At which pressure does the density of InCuH2O2 (P-4m2) reach 5.458 g/cm³, within 0.030 g/cm³? To answer this, we ran PBE calculations in GPAW. Runs exist for 0, 2, 4, 6 and 8 GPa and for no other settings.

We start at 0 GPa, which gives 5.205 g/cm³. So far the result is too low. We know that pressure raises the density, so the search moves to 2 GPa. That run gives 5.372 g/cm³. The last step went the right way but not far enough, so the next run goes further, to 4 GPa. It gives 5.519 g/cm³. The search ends without a match. The target of 5.458 g/cm³ falls between the results for 2 GPa and 4 GPa, two neighbouring settings, and neither comes close enough. The nearest is 4 GPa at 5.519 g/cm³, and a linear estimate puts the target at about 3.2 GPa.